We set out to find which biaxial strain in the (010) plane gives AlIn6As6P (Cm) a band gap of 0.56 eV, within 0.02 eV, by calculating with r2SCAN in VASP. Any answer has to come from a short list, since runs are available at -1, 0, +1 and +2 % and nowhere in between.

A first calculation at 0 % comes out at 0.46 eV. The result lies below the target. To learn which way to move, we need a second point, so the next run is at -1 %. It comes out at 0.55 eV. Close enough to the target of 0.56 eV, that result ends the search.